Among 12 crystals that contain selenium, one with a minimum direct gap of 1.533 eV within 0.060 eV is the goal. We compute the minimum direct gap candidate by candidate with MS2 in VASP 6.6.1. All calculations start from structures that r2SCAN had already relaxed.

The known mean atomic mass of the candidates is collected in the following table.

| candidate | mean atomic mass (u) |
|---|---|
| Cd3Te2Se (Imm2) | 111.9 |
| Zn4Te3Se (P-4m2) | 90.4 |
| ZnCd6Te6Se (Cm) | 113.2 |
| GaAgSe2 (P3m1) | 83.9 |
| Zn2CdSeS2 (I-4m2) | 64.4 |
| Ca4Te3Se (P-4m2) | 77.8 |
| Cd4Te2SeS (P3m1) | 102.0 |
| Cd6HgTe6Se (Cm) | 122.8 |
| MgIn2Se4 (I-42m) | 81.4 |
| In2BiSe4 (P4/nnc) | 107.8 |
| CdPbTeSe (R3m) | 131.5 |
| HgPbSe2 (I4/mcm) | 141.4 |

The choice follows a trend from earlier results for crystals that contain selenium: those with a higher mean atomic mass mostly have a smaller minimum direct gap. The first candidate is GaAgSe2, and its minimum direct gap is 0.461 eV. The value lies below the target, and Zn2CdSeS2, with a lower mean atomic mass of 64.4 u, comes next. The calculation yields 1.657 eV. Since the value is too high, the search moves to Ca4Te3Se, whose mean atomic mass is higher at 77.8 u. Its result is 2.987 eV. The result for Ca4Te3Se moves away from the target, against the rule of thumb, so the mean atomic mass is not all that matters. The search goes on. Since the value is too high, the search moves to MgIn2Se4, whose mean atomic mass is higher at 81.4 u. Its result is 1.509 eV. This crystal is the one the search looks for, so the search ends.